The search covered 10 crystals of space group P4/mmm, and the aim was a density of states near the Fermi level of 0.268 states/eV per atom, within 0.010 states/eV per atom. The density of states near the Fermi level was obtained for each candidate in turn with r2SCAN+D3(BJ) in VASP. Relaxation of the crystal structures had been carried out earlier, with PBE.

The values of the mean atomic mass, known in advance for each candidate, are collected below.

| candidate | mean atomic mass (u) |
|---|---|
| InTlSeS | 108 |
| Li2Mg3As2S | 34 |
| Li2Mg3As2Se | 39 |
| Ca2CuBiO4 | 52 |
| LiCuH2 | 18 |
| Ca2CuSbO4 | 41 |
| BaAl4Si3 | 41 |
| BaMg4Si3 | 40 |
| Li2Mg3As2Te | 46 |
| BaIn4Si3 | 85 |

For crystals of space group P4/mmm, earlier work had found that the density of states near the Fermi level tended to be higher when the mean atomic mass was higher. This served as a guide in choosing candidates. The search began with Li2Mg3As2Se, which gave 0.180 states/eV per atom. As the value was below the target, Ca2CuBiO4 was calculated next, having a higher mean atomic mass, 52 u. It gave 0.197 states/eV per atom. A linear estimate from the last two results placed the target near a mean atomic mass of 106 u. The closest remaining candidate was InTlSeS, with 108 u, which gave 0.473 states/eV per atom. The value lay above the target. The next candidate therefore had a lower mean atomic mass: BaIn4Si3, with 85 u, which gave 0.421 states/eV per atom. The search ended without a match. Taken together with the rule that had guided it, the results indicated that the desired crystal would have its mean atomic mass between 52 u and 85 u, yet none of the candidates still untried fell within that range. The nearest value obtained was that of Ca2CuBiO4, at 0.197 states/eV per atom.